This section determines, by r2SCAN+D3(BJ) calculations in VASP, the biaxial strain in the (010) plane that brings the minimum direct gap of TiCl2F2 (Cmmm) to 1.588 eV with a tolerance of 0.004 eV. Calculations can be run only at the following settings: -1, -0.5, 0, +0.5 and +1 %.

The search begins at -1 %, where the value is 1.567 eV.

The first run was made at one end of the range of settings, and its value came out too low. Only settings on one side of it therefore remain, so -0.5 % was run next, giving 1.589 eV.

With this the target of 1.588 eV is met to within tolerance, and no further runs are needed.